Search among crystals of space group F-43m that contain selenium for a given minimum optical phonon frequency

This search covers 12 crystals of space group F-43m that contain selenium. It seeks a minimum optical phonon frequency of 58.95 cm⁻¹ (tolerance 1.00 cm⁻¹) and calculates it with PET-OMat-S in UPET for one candidate at a time. For each candidate, the bulk modulus from earlier calculations is as follows.

| candidate | bulk modulus (GPa) |
|---|---|
| Al4GaHgSe8 | 57 |
| AlMo4Se8 | 75 |
| Mn4AlCuSe8 | 66 |
| MgSc4CdSe8 | 58 |
| InMo4Se8 | 69 |
| Sc4MnZnSe8 | 60 |
| VAl4HgSe8 | 64 |
| Ti4AlCuSe8 | 72 |
| LiScCo4Se8 | 70 |
| LiInCo4Se8 | 67 |
| AlNi4CuSe8 | 80 |
| CaMgSc4Se8 | 54 |

Earlier results for crystals of space group F-43m that contain selenium show that those with a higher bulk modulus mostly have a higher minimum optical phonon frequency. This guides the choice here.

The first candidate is MgSc4CdSe8. Its minimum optical phonon frequency comes out at 63.84 cm⁻¹. Too high. Next comes CaMgSc4Se8, with a lower bulk modulus of 54 GPa, giving 59.43 cm⁻¹. With this result the search is complete: this crystal meets 58.95 cm⁻¹.